## Cd (hcp): reaching a set density by adjusting strain along [11-20] under uniaxial stress

I am looking for the strain along [11-20] under uniaxial stress at which the density of Cd (hcp) comes to 8.93 g/cm³ (within 0.01 g/cm³), using PBEsol in VASP. Runs are possible only at 0, +0.75, +1.5 and +2.25 %, so the answer has to come from these settings.

I started at 0 %, which gives 8.99 g/cm³. The value so far was too high. Since stretching a crystal usually lowers its density, I moved to +0.75 %, on the side this points to, and obtained 8.96 g/cm³. Drawing a straight line through the last two results, I estimate the target at roughly +1.50 %. I ran the closest available setting, +1.5 %, and got 8.93 g/cm³. With that, the target of 8.93 g/cm³ is met within the tolerance, after three runs in total.